### Which biaxial strain in the (001) plane yields the wanted density for B2AsN (P-4m2)

Runs with LDA in SIESTA search for the biaxial strain in the (001) plane that brings the density of B2AsN (P-4m2) to 4.796 g/cm³, within 0.020 g/cm³. Runs are possible only at -2, -1, 0, +1 and +2 %.

Starting at -2 % yields 5.091 g/cm³. So far the result is too high, and stretching a crystal usually lowers its density. That points to -1 %, which gives 5.011 g/cm³. A straight line through the last two runs reaches the target near +1.7 %. The nearest available setting is +2 %, which gives 4.787 g/cm³. Here the search ends, since the result is within the tolerance.